# Tuning the volume per atom of HfTi2VO8 (P2) by biaxial strain in the (010) plane

For HfTi2VO8 (P2), the volume per atom depends on the biaxial strain in the (010) plane. This search finds the biaxial strain in the (010) plane that gives a volume per atom of 10.952 Å³, within 0.020 Å³. The calculations are done with MACE-MPA-0 in MACE. Runs are possible only at the following settings: -0.8, 0, +0.8 and +1.6 %.

Run one uses +0.8 %. It yields 11.083 Å³.

The current value is too high. It is known that stretching a crystal usually gives it more volume. The search therefore moves to -0.8 %, which gives 10.908 Å³.

Since the target lies between the values at -0.8 % and +0.8 %, the search narrows to that range. The next setting is 0 %. It gives 10.993 Å³.

No available setting meets the tolerance. The neighbouring settings -0.8 % and 0 % give results on either side of 10.952 Å³. Of the two, 0 % comes closest, with 10.993 Å³. Linear interpolation places the target near -0.39 %.